Comparing crystals of space group Pmm2 against a target mean nearest-neighbour distance

The aim is to find, among 15 crystals of space group Pmm2, a crystal with a mean nearest-neighbour distance of 2.0885 Å within 0.0200 Å. Candidates are calculated one after another with PET-MAD-S 1.6 in UPET.

The known values of the mean atomic mass for all candidates are as follows.

| candidate | mean atomic mass (u) |
|---|---|
| Si2GeC | 35.20 |
| YScAl2N4 | 30.48 |
| TiNbMo2Si4 | 55.63 |
| ZnPbSbP | 106.33 |
| Al4BiSb3 | 85.27 |
| Ba3ZrTi2O9 | 49.53 |
| NbMo3C2N2 | 54.10 |
| W3MoSi7Ge | 76.39 |
| HfNb2MoN4 | 64.53 |
| Al2Ga2SbAs3 | 67.49 |
| Nb3Al2W3 | 110.53 |
| In4SbN3 | 77.88 |
| Al6Ni3PtRh2 | 61.57 |
| MgZnTeSe | 74.06 |
| In4BiSbP2 | 106.50 |

Earlier results indicate that, for crystals of space group Pmm2, the mean nearest-neighbour distance is mostly larger where the mean atomic mass is higher. The choice of candidates follows this pattern.

Calculating Ba3ZrTi2O9 first gives a mean nearest-neighbour distance of 2.1187 Å. Too high. A lower mean atomic mass should help, so Si2GeC (35.20 u) comes next and yields 2.0774 Å. That matches the target of 2.0885 Å, so this is the crystal that was sought.